## A screen of crystals that contain tantalum for a chosen density of states near the Fermi level

The question was which of 15 crystals that contain tantalum had a density of states near the Fermi level of 0.774 states/eV per atom, within 0.020 states/eV per atom. We calculated the density of states near the Fermi level one candidate at a time, with r2SCAN in GPAW. The geometries came from an earlier relaxation with PBE. We already had the mean atomic mass of all candidates. Here it is.

```
candidate        mean atomic mass (u)
Ta2VC3 (P-3m1)                  74.81
TiTa2W3 (P2/m)                 160.21
TaCo6W (P-6m2)                  89.80
Ta2SiC (Pmm2)                  100.50
TiTaSi2 (Immm)                  71.25
TiTaSi2 (Cmmm)                  71.25
TaAlWMo (F-43m)                121.93
ZrTaC2 (P4/mmm)                 74.05
Ti3TaSi3Ge (Pm)                 60.18
Ta2AgAu (Pmmm)                 166.69
Hf3TaNbMn (R3m)                144.04
TaMoN (P3m1)                    96.97
Ta2NbGe6 (C222)                 98.95
TaAl (Cmmm)                    103.97
TaWCO (P3m1)                    98.20
```

Earlier results for crystals that contain tantalum showed a pattern. Those with a higher mean atomic mass mostly had a higher density of states near the Fermi level. This guided the choice. First came TiTaSi2 (Cmmm). Its density of states near the Fermi level was 0.488 states/eV per atom. This was too low. We picked TaAlWMo, with a higher mean atomic mass of 121.93 u. The result was 1.030 states/eV per atom. A linear estimate placed the target at a mean atomic mass of about 97.99 u. Among the remaining crystals, TaWCO was closest at 98.20 u. It came out at 0.768 states/eV per atom. This was the crystal we were looking for. The search stopped.